We ask at which biaxial strain in the (0001) plane the mean nearest-neighbour distance of GeC (P6_3mc) reaches 1.985 Å, within 0.001 Å, and answer with PBEsol calculations in Quantum ESPRESSO 7.5. Runs are available at -2, -1, 0, +1 and +2 % and at no other setting.

We start at 0 % and obtain 1.974 Å. It is known that stretching a crystal usually moves its atoms apart. As the present result is too low, the search continues with +1 % and finds 1.982 Å. Since the last step goes the right way but stops short, we move on to +2 % and get 1.984 Å. This is within the tolerance, so the search ends.